This entry searches 13 crystals that contain zinc for a longitudinal speed of sound of 4.956 km/s, allowing a deviation of 0.100 km/s. Each candidate is calculated separately with PET-OMat-S in UPET.

Previous calculations have established the mean nearest-neighbour distance of all candidates. The values are collected in the table that follows.

```
candidate    structure  mean nearest-neighbour distance (Å)
ZnHgSe2         P6_3mc                               2.5471
Ba4MgZnAs4        I222                               2.9274
MgZnTeSe            Cc                               2.5734
TiMnZnPb          Pmm2                               2.7225
MgZn2Se3         I-4m2                               2.5089
ZnNiC2O6           R-3                               1.4624
MnZnS2              Cm                               2.3734
HfZn3            Fm-3m                               2.7671
ZnCd2Hg3Te6       P3m1                               2.8260
Zn3Cd2TeS4         R3m                               2.4459
ZnRu2Sn         P4/mmm                               2.6944
ZnCr3N           Pm-3m                               2.0783
ZnSiSbP           Pmm2                               2.4196
```

Among crystals that contain zinc, a larger mean nearest-neighbour distance has generally gone together with a lower longitudinal speed of sound in earlier results, and the search makes use of this.

MgZnTeSe is calculated first and gives 3.972 km/s. This is too low, so a crystal with a smaller mean nearest-neighbour distance is taken next: MnZnS2, whose mean nearest-neighbour distance is 2.3734 Å. It gives 5.080 km/s. The last two results, joined by a straight line, suggest a mean nearest-neighbour distance of about 2.3958 Å. Among the candidates not yet calculated, ZnSiSbP (2.4196 Å) is closest. It gives 4.893 km/s. This value agrees with the target of 4.956 km/s within the tolerance, so this crystal is the one sought.